At which strain along [010] under uniaxial stress does WMo2S6 (Cm) have a volume per atom of 17.16 Å³, within 0.02 Å³? This is determined with GFN1-xTB calculations in tblite. Runs are possible only at -1.5, -0.75, 0, +0.75 and +1.5 %.

Starting at +0.75 % gives 17.41 Å³. The value is too high. Since stretching a crystal usually gives it more volume, the next run uses -0.75 %, which gives 17.24 Å³.

A straight line through the last two runs reaches the target near -1.46 %. The nearest available setting, -1.5 %, gives 17.16 Å³. This is close enough to 17.16 Å³. The search is complete.

All runs are collected in the following table in the order of execution.

```
strain (%),volume per atom (Å³)
0.75,17.41
-0.75,17.24
-1.5,17.16
```